Among 11 films with (100) faces, the task is to find a crystal whose ionisation energy is 6.619 eV to within 0.100 eV. The ionisation energy is calculated with HSE06@PBE, in GPAW 26.7.0, candidate by candidate. The geometries used were relaxed with LDA in advance.

For each candidate, the band gap from earlier calculations is as follows.

| candidate | crystal structure | film | band gap (eV) |
|---|---|---|---|
| TaAlO4(100) | I-4m2 | 7.6 Å | 5.05 |
| GaAlP2(100) | P-4m2 | 17.3 Å | 1.79 |
| ZnGeN2(100) | Pna2_1 | 5.4 Å | 2.83 |
| HfO2(100) | P4_2/nmc | 14.1 Å | 5.38 |
| YBiTeO2(100) | I4mm | 7.8 Å | 1.95 |
| Li3AlGa2O6(100) | C2/m | 8.6 Å | 3.87 |
| SiO2(100) | P4_12_12 | 4.9 Å | 7.73 |
| Ag2Se(100) | Cmcm | 4.5 Å | 2.68 |
| SnSiO4(100) | P-42_1m | 4.4 Å | 4.61 |
| Ga3AsP2(100) | I-4m2 | 7.7 Å | 1.73 |
| ZnHgF4(100) | – | 10 Å, F at the surface | 3.44 |

For films with (100) faces, earlier data link a larger band gap to a higher ionisation energy in most cases, and this steers the selection. First comes SiO2(100). Its ionisation energy is 9.913 eV. Too high, so the search moves to a smaller band gap and takes SnSiO4(100), with 4.61 eV. The result is 9.300 eV. As the value is above the target, GaAlP2(100) is chosen next for its smaller band gap of 1.79 eV. It yields 5.956 eV. A straight line through the last two results puts the target at a band gap of about 2.35 eV. Of those left, Ag2Se(100) comes nearest (2.68 eV) and gives 6.149 eV. That is too low. The next candidate has a larger band gap: ZnGeN2(100) (2.83 eV), which gives 6.571 eV. This crystal is the one sought, and the search ends.